# Tuning V (bcc) to a wanted basal-plane product of resistivity and mean free path by varying the biaxial strain in the (001) plane

We want the biaxial strain in the (001) plane at which V (bcc) has a basal-plane product of resistivity and mean free path of 3.441 ×10⁻¹⁶ Ω m², give or take 0.005 ×10⁻¹⁶ Ω m². The runs below use PBEsol in the unnamed code. The settings available are -1, -0.5, +0.5 and +1 %. No other values can be run.

Starting at −0.5 %, the run gives 3.350 ×10⁻¹⁶ Ω m². This falls short of the target. To find out which way to move, the next run is at −1 %, and it comes out at 3.340 ×10⁻¹⁶ Ω m². The result moved away from the target, so I went the other way, to +1 %, which gives 3.442 ×10⁻¹⁶ Ω m². That meets the target within the tolerance, and the search ends here. For exactly 3.441 ×10⁻¹⁶ Ω m², interpolation between the runs gives about +0.984 %.

Below is a summary of every calculation mentioned above, listed in the order it was done.

| strain (%) | basal-plane product of resistivity and mean free path (×10⁻¹⁶ Ω m²) |
|---|---|
| −0.5 | 3.350 |
| −1 | 3.340 |
| 1 | 3.442 |